Tuning the volume per atom of SiGeO4 (Pc) through the strain along [010] under uniaxial stress

At which strain along [010] under uniaxial stress does SiGeO4 (Pc) reach a volume per atom of 15.38 Å³, within 0.01 Å³? This is answered with PBEsol calculations in Quantum ESPRESSO. Only the settings 0, +0.5, +1 and +1.5 % are available for calculation.

A first calculation at 0 % gives 15.25 Å³.
The last result was too low. The relevant physical fact is that stretching a crystal usually gives it more volume. Accordingly, +0.5 % was chosen next. This run gave 15.31 Å³.
A linear estimate gives about +1.08 %. The nearest setting that can be used is +1 %. It gives 15.38 Å³.
This result matches the target of 15.38 Å³ within the tolerance. The search ends here, after three runs.